## Search for the biaxial strain in the (0001) plane that gives GaInSe2 (P6_3mc) a target mean nearest-neighbour distance

The question is at which biaxial strain in the (0001) plane the mean nearest-neighbour distance of GaInSe2 (P6_3mc) reaches 2.576 Å, within 0.001 Å. Calculations with PET-OMat-S+D3(BJ) in UPET 0.3.1 answer it. No runs can be made at settings other than -1.5, -1, -0.5 and 0 %.

A first run at −1 % gives 2.567 Å. The last result was too low. It follows from physics that stretching a crystal usually moves its atoms apart. The search accordingly proceeds to 0 %. The run gives 2.576 Å. This value is within the tolerance around the target of 2.576 Å. The search is complete after two runs.